Problem: at which strain along [0001] under uniaxial stress does the isotopically pure lattice thermal conductivity at 300 K of CdS (wurtzite) reach 14.78 W/(m K), within 0.05 W/(m K)? Calculations with r2SCAN in the unnamed code answer this. Only the following settings are available: -2, -1, 0, +1 and +2 %.

The first run, at −1 %, gives 15.23 W/(m K). One run cannot tell which way lowers the value, so the next is at 0 %. It gives 15.54 W/(m K). From the last two runs, a linear estimate gives about −2.5 %. Of the settings available, −2 % is nearest: 14.81 W/(m K). This meets the target: −2 % gives 14.81 W/(m K), after three runs.

The table below collects every run from the steps above, in the order they were carried out.

| strain (%) | lattice thermal conductivity at 300 K, single isotopes (W/(m K)) |
|---|---|
| −1 | 15.23 |
| 0 | 15.54 |
| −2 | 14.81 |